We want the biaxial strain in the (110) plane at which Sc3AlInN5 (I4mm) has a volume per atom of 11.413 Å³, give or take 0.020 Å³. I used PET-MAD-S 1.6+D3(BJ) in UPET 0.3.1 to find it. Any run would have to use one of 0, +1, +2 and +3 %.

Starting at 0 %, I got 10.943 Å³. The current value is too low. The relevant fact here is that stretching a crystal usually gives it more volume. Following it, the next setting is +1 %. That run gives 11.098 Å³. A straight line through the last two runs reaches the target at about +3.0 %. The nearest available setting is +3 %, which gives 11.418 Å³. This is close enough to 11.413 Å³. The search ends after three runs.